For 11 crystals that contain chlorine, the question is which one reaches a density of 7.66 g/cm³ within 0.20 g/cm³. One candidate after another is calculated with PBEsol, using VASP. Listed below is the mean atomic mass of each candidate, known before the search.

| candidate | mean atomic mass (u) |
|---|---|
| PbCl2 (rutile) | 92.7 |
| LiAgCl2 (R3m) | 46.4 |
| Cs2Pb2Br3Cl3 (Pmm2) | 102.6 |
| Cs3LiIBrCl2 (P4/mmm) | 85.4 |
| Pb2NCl (P-4m2) | 116.0 |
| K3SbCl6 (Fm-3m) | 45.2 |
| Ag5BiS4Cl2 (Amm2) | 79.0 |
| Pt2Sb2PCl (P2_1) | 116.7 |
| K2NiCl4 (P4/mmm) | 39.8 |
| In2Pd3PCl (R3m) | 87.9 |
| Sr3NCl3 (Pm-3m) | 54.7 |

Among crystals that contain chlorine, a higher mean atomic mass has mostly gone with a higher density in earlier results. The choice of candidate follows this. The search starts with PbCl2, whose density is found to be 4.71 g/cm³. Too low a result leads to Pt2Sb2PCl, a candidate with a higher mean atomic mass (116.7 u). The calculation gives 9.63 g/cm³. The last two results, on a straight line, point to a mean atomic mass near 107.1 u. Among the candidates not yet calculated, Cs2Pb2Br3Cl3 (102.6 u) lies nearest and gives 4.48 g/cm³. A straight line through the last two results places the target at a mean atomic mass of about 111.3 u. Of the remaining candidates, Pb2NCl comes closest (116.0 u), and it gives 7.53 g/cm³. In total four runs were needed to find the crystal that was looked for.